The lattice parameter a of ZnO (wurtzite) as a function of share of Zn replaced by Cd, with a search for a target value

I look for the share of Zn replaced by Cd at which the lattice parameter a of ZnO (wurtzite) comes to 3.2625 Å, within 0.0200 Å, using HSE06 in the unnamed plane-wave code. Runs were possible only at 0, 33.3, 50, 83.3 and 100 %, so the answer is limited to these settings.

The run at 83.3 % comes first and gives 3.5631 Å. This is above the target, and one run does not show which way to move. A second run at 100 % gives 3.6333 Å. A linear estimate gives about 12 %. The nearest setting to that is 0 %, where the result is 3.2499 Å. This meets the target: at 0 % the value is 3.2499 Å, after three runs.